The question is which biaxial strain in the (001) plane gives MgSe (zinc blende) a density of 3.456 g/cm³, to within 0.005 g/cm³. I answered it with LDA calculations in the unnamed plane-wave code. Runs are only available at -3, -1.5, 0, +1.5 and +3 %.

Starting at 0 %: 3.387 g/cm³.
Since stretching a crystal usually lowers its density and the value so far is too low, −1.5 % is the next setting to try. It gives 3.419 g/cm³.
The last two runs, joined by a straight line, put the target near −3.2 %. The closest available, −3 %, gives 3.459 g/cm³.
This is within the tolerance, and the search is done.